Which biaxial strain in the (001) plane gives Al3GaBi4 (P-43m) a strain normal to the plane of 0.5 %, within 0.1 %? Calculations with PET-MAD-S 1.6 in UPET 0.3.1 settle this. The workflow accepts only -1, -0.5, +0.5 and +1 % as settings, so the answer has to come from this list.

We start at -1 % and get 1.0 %.

So far the result is too high. We know that a crystal that is stretched in a plane usually gets thinner across it, so the next run uses +0.5 % and gives -0.6 %.

The linear estimate from the last two runs points to about -0.53 %, so we run the nearest setting, -0.5 %, and get 0.5 %.

With this result inside the tolerance, the search is complete.